# Finding the biaxial strain in the (100) plane at which Fe2Co2Pd (I4mm) reaches a chosen volume per atom

Here I looked for the biaxial strain in the (100) plane that gives Fe2Co2Pd (I4mm) a volume per atom of 11.60 Å³, allowing a deviation of 0.01 Å³. All runs used LDA in VASP 6.6.1. Since the calculations can only be done at 0, +0.75, +1.5 and +2.25 %, the question really comes down to which of these settings gets closest.

I started at 0 %, which gives 11.34 Å³. The current result is too low, and stretching a crystal usually gives it more volume. Putting those two together, the next setting to try was +1.5 %. It gave 11.51 Å³. If the value changed linearly, the target would be reached near +2.29 %. So the next run is at +2.25 %, the nearest setting available, giving 11.60 Å³. Since this is within the tolerance, the search is finished, with three runs in total.